The aim is to find the biaxial strain in the (100) plane at which Co3Cu2 (C2/m) has a density of 8.83 g/cm³, within 0.01 g/cm³. Each run is a MACE-MPA-0 calculation in MACE. No settings other than -0.8, 0, +0.8 and +1.6 % can be run.

Run 1, at 0 %: 8.89 g/cm³.

Value too high. The correction follows from the fact that stretching a crystal usually lowers its density, so +0.8 % is run next and gives 8.83 g/cm³.

This is within the tolerance, and the search ends after two runs.